The volume per atom of C (P6_3/mmc) is to be brought to 8.47 Å³, within 0.02 Å³, by choosing the biaxial strain in the (0001) plane. The calculations use tblite with GFN1-xTB. Calculations can be done at -1, -0.5, 0, +0.5 and +1 % and at no other setting.

Starting at 0 %, the result is 8.55 Å³.
It is known that stretching a crystal usually gives it more volume. With the current value too high, the search continues at -1 %, which yields 8.40 Å³.
By a linear estimate from the last two runs, the target lies at about -0.53 %. The next run is at -0.5 %, the nearest available setting, and gives 8.48 Å³.
With this value the target of 8.47 Å³ is met, and no further run is needed.